# Tuning the uniaxial stress of SiO2 (C222_1) by strain along [100] under uniaxial stress

The aim was to find the strain along [100] under uniaxial stress at which the uniaxial stress of SiO2 (C222_1) came to 0.68 GPa, within 0.10 GPa. The runs used Tersoff in LAMMPS 22 Jul 2025. Only a fixed set of settings was available for the simulations: -2, -1, +1 and +2 %.

The first run, at -2 %, gave -1.40 GPa. The value so far was too low. Since more stretching needs more tensile stress, the next run used -1 %, which gave -0.69 GPa. Drawing a straight line through the two latest results suggested about +0.9 %. The nearest setting, +1 %, gave 0.74 GPa. That was close enough to 0.68 GPa, and the search ended after three runs.